Which of the crystals of three elements has the wanted minimum direct gap

Goal: a minimum direct gap of 3.653 eV, to within 0.200 eV. The candidates are 14 crystals of three elements. PBE+D3(BJ) calculations in VASP 6.6.1 are run for one at a time. Each crystal structure was first relaxed with PBE, then used in these calculations. The table lists the known mean atomic mass of each candidate:

```json
[
  {"candidate": "K5Sr2P3 (Fmmm)", "mean atomic mass (u)": 46.37},
  {"candidate": "LuAl3O6 (R-3)", "mean atomic mass (u)": 35.19},
  {"candidate": "Na3BiSe3 (P2_13)", "mean atomic mass (u)": 73.55},
  {"candidate": "RbLaO2 (R-3m)", "mean atomic mass (u)": 64.09},
  {"candidate": "Al2InP3 (P3m1)", "mean atomic mass (u)": 43.62},
  {"candidate": "Si4SnC5 (P3m1)", "mean atomic mass (u)": 29.11},
  {"candidate": "Al2GaAs3 (Imm2)", "mean atomic mass (u)": 58.08},
  {"candidate": "CaCu2O2 (I4_1/amd)", "mean atomic mass (u)": 39.83},
  {"candidate": "Sr2ClF3 (R3m)", "mean atomic mass (u)": 44.61},
  {"candidate": "GaAlAs2 (R3m)", "mean atomic mass (u)": 61.64},
  {"candidate": "Al3InO6 (R-3)", "mean atomic mass (u)": 29.18},
  {"candidate": "SrCa2F6 (Immm)", "mean atomic mass (u)": 31.31},
  {"candidate": "SrCaGe (Pnma)", "mean atomic mass (u)": 66.78},
  {"candidate": "CdZnS2 (R3m)", "mean atomic mass (u)": 60.48}
]
```

The choice is guided by earlier results. In crystals of three elements, a higher mean atomic mass mostly comes with a smaller minimum direct gap. We start with K5Sr2P3. The result is 0.439 eV. This falls short. A lower mean atomic mass should help, so Al3InO6 is tried. Its mean atomic mass is 29.18 u, its result 3.648 eV. Close enough. This is the crystal with a result near 3.653 eV, and no more candidates are needed.